## Finding the biaxial strain in the (0001) plane at which LiAlO2 (R-3m) reaches a target maximum zone-centre phonon frequency without LO shift

The maximum zone-centre phonon frequency without LO shift of LiAlO2 (R-3m) depends on the biaxial strain in the (0001) plane. Runs with PBEsol in Quantum ESPRESSO are used to find where it comes to 702.54 cm⁻¹, within 1.00 cm⁻¹. Runs can only be done at -1, -0.5, 0, +0.5 and +1 %. Nothing in between is available.

We start at 0 % and obtain 714.91 cm⁻¹. This is too high, and a single run does not show which way to go. A second run at +1 % gives 702.20 cm⁻¹. This meets the tolerance, which ends the search after two runs.